We look for the strain along [1-100] under uniaxial stress at which the volume per atom of TiMoSe2S2 (P3m1) equals 18.93 Å³, allowing a tolerance of 0.01 Å³. The answer comes from calculations with PBE+D3(BJ) in VASP 6.6.1. For this question, results exist at -1.5, -1, -0.5 and 0 % only.

A first calculation at 0 % yields 18.98 Å³.

Because stretching a crystal usually gives it more volume, a result that is too high tells us which side to search on. The next run uses -1 % and gives 18.88 Å³.

Drawing a straight line through the last two points gives about -0.50 % for the target. The nearest setting we can use is -0.5 %. It gives 18.93 Å³.

Since this lies within the tolerance, the search is finished.

Each run mentioned above appears in the table below, listed in the order of execution.

| strain (%) | volume per atom (Å³) |
|---|---|
| 0 | 18.98 |
| -1 | 18.88 |
| -0.5 | 18.93 |